Finding the strain along [110] under uniaxial stress that gives RhRe (P4/mmm) a set mean nearest-neighbour distance

The aim is to find the strain along [110] under uniaxial stress that gives RhRe (P4/mmm) a mean nearest-neighbour distance of 2.703 Å, to within 0.001 Å. We run calculations with PBE in GPAW to find it. Only the following settings are possible for the runs: -1, 0, +1 and +2 %.

We begin with a run at 0 %. It gives 2.696 Å. The value so far is too low. We know that stretching a crystal usually moves its atoms apart. So the next run used +2 %. It gave 2.711 Å. A straight line through the last two runs reaches the target at about +0.9 %. The nearest setting we can use is +1 %. It gives 2.703 Å. So the target of 2.703 Å is met within the tolerance. It took three runs.